## Solution: a crystal among crystals that contain lead with a set effective electron mass

Which of 11 crystals that contain lead has an effective electron mass of 0.314 mₑ, within 0.050 mₑ? The effective electron mass is calculated with r2SCAN in VASP 6.6.1, one candidate at a time. The geometry of each crystal was taken from a previous relaxation with PBEsol. From earlier calculations we know the band gap of each candidate. These values are collected below.

```
candidate,structure,band gap (eV)
Na2ZnPbO4,C222_1,1.192
La2ZrPbO6,P2_1/c,1.292
PtPb4O6,R-3c,0.603
HfTiPb2O6,R3m,2.954
CaZrTiPbO6,P4mm,2.374
Mg7PbTe2Se6,Amm2,2.098
Pb2Sb3AsO12,P312,2.369
Mg2CdPbF8,I4/mmm,4.318
MoPbO4,I4_1/a,2.833
SnPbSb2Cl2O4,Amm2,2.026
Sc2SnPbO6,R32,1.313
```

Among crystals that contain lead, a larger band gap mostly goes with a larger effective electron mass, according to earlier results. We use this to choose the next candidate.

We begin with HfTiPb2O6. Its effective electron mass comes out as 1.287 mₑ.

The value exceeds the target, which points to a crystal with a smaller band gap. Na2ZnPbO4 has 1.192 eV, and its calculation gives 0.335 mₑ.

Its value matches the target of 0.314 mₑ within the tolerance, and the search stops after two runs.